The mean nearest-neighbour distance of InCuAg2 (P3m1) depends on the shear strain between [11-20] and [0001]. Runs with rev-vdW-DF2 in CP2K 2026.2 are used to find where it comes to 2.73 Å, within 0.01 Å. Runs can only be done at 0, +2.25, +4.5 and +6.75 %. Nothing in between is available.

The first run, at +2.25 %, gives 2.75 Å.

With the value too high and no trend from one run, the next calculation at 0 % gives 2.77 Å.

From a linear estimate through the last two points, the target lies near +4.5 %. The closest available setting, +4.5 %, yields 2.73 Å.

This lies within the tolerance, and the search ends.